Calculations with PET-OMat-S in UPET 0.3.1 are made, candidate by candidate, to find which of 8 films with (11-20) faces reaches a surface energy of 0.44 J/m² within 0.07 J/m². The table below lists the mean nearest-neighbour distance of each candidate, taken from earlier calculations.

```
candidate,crystal structure,film,mean nearest-neighbour distance (Å)
NaFeO2(11-20),R-3m,6.1 Å,1.916
Zr2CS(11-20),P6_3/mmc,8.5 Å,2.331
HfTaSi2(11-20),R-3m,7.3 Å,2.541
CaLi4MgSi2(11-20),R3m,4.5 Å,2.652
BP(11-20),wurtzite,6.3 Å,1.903
ScTaC2(11-20),R-3m,9.6 Å,2.137
Cs4PBr(11-20),R-3m,12.5 Å,3.461
Co2Ni3Cu2(11-20),R3m,3.7 Å,2.368
```

For films with (11-20) faces, earlier results indicate that the surface energy is mostly lower where the mean nearest-neighbour distance is larger. Candidates are chosen accordingly. For Co2Ni3Cu2(11-20), the first candidate, a surface energy of 2.23 J/m² is obtained. With the result too high, Cs4PBr(11-20) is calculated next, as its mean nearest-neighbour distance of 3.461 Å is larger. The value obtained is 0.08 J/m². A smaller mean nearest-neighbour distance is sought because the last value is too low. The candidate CaLi4MgSi2(11-20) (2.652 Å) is taken and gives 0.60 J/m². From the results so far and the rule guiding the search, a mean nearest-neighbour distance between 2.652 Å and 3.461 Å is indicated for the wanted crystal. No untried candidate falls in this range, and the search is ended after three runs. The closest result was obtained for CaLi4MgSi2(11-20), with 0.60 J/m².